### Density of ZrO2 (P4_2/mnm) as a function of biaxial strain in the (100) plane: locating a target value

Using VASP with PBE, a series of runs is made to locate the biaxial strain in the (100) plane at which the density of ZrO2 (P4_2/mnm) matches 5.143 g/cm³ to within 0.008 g/cm³. Runs may be carried out at -2.4, -1.2, 0, +1.2 and +2.4 %, and at no other settings.

A first calculation at 0 % returns 5.212 g/cm³. The value so far is too high. Since stretching a crystal usually lowers its density, the next setting lies on the side this indicates, and +2.4 % gives 5.125 g/cm³. Since the target falls between the values at 0 % and +2.4 %, a run at +1.2 %, which sits between them, comes next. This gives 5.167 g/cm³. No setting meets the tolerance. The target of 5.143 g/cm³ lies between the results for the neighbouring settings +1.2 % and +2.4 %, but neither is close enough. The nearer is +2.4 %, at 5.125 g/cm³. A straight line between the two results reaches the target at about +1.9 %.